**Picking one of the sheets that contain chlorine by its electron affinity**

Which of 8 sheets that contain chlorine has an electron affinity of 3.715 eV, within 0.090 eV? The electron affinity is calculated with LDA in GPAW 26.7.0, one candidate at a time. These values rest on structures relaxed earlier with r2SCAN+D3(BJ). Here are the band gaps of all candidates, taken from earlier calculations.

| candidate | form | band gap (eV) |
|---|---|---|
| ScAlCl6 | single layer | 3.7 |
| CdCl2 | turned 180°, Cl over Cl | 3.7 |
| Cd3Br4Cl2 | single layer | 3.4 |
| MgCl2 | 2 layers | 4.2 |
| AlClO | single layer | 5.8 |
| AlCl3 | single layer | 5.5 |
| BeCl2 | 2 layers | 6.1 |
| YCl3 | single layer | 4.7 |

For sheets that contain chlorine, earlier results suggest that band gap and electron affinity move in opposite directions: a larger band gap usually means a smaller electron affinity. This is how the candidates are chosen. For AlCl3, the first candidate, the result is 2.197 eV. The result is too low. We move to a crystal with a smaller band gap, ScAlCl6 (3.7 eV), which gives 4.489 eV. A linear estimate through the last two points gives a band gap of about 4.3 eV. The remaining crystal closest to that is MgCl2, at 4.2 eV. It comes out at 3.689 eV. The result is within the tolerance. This is the crystal we were searching for.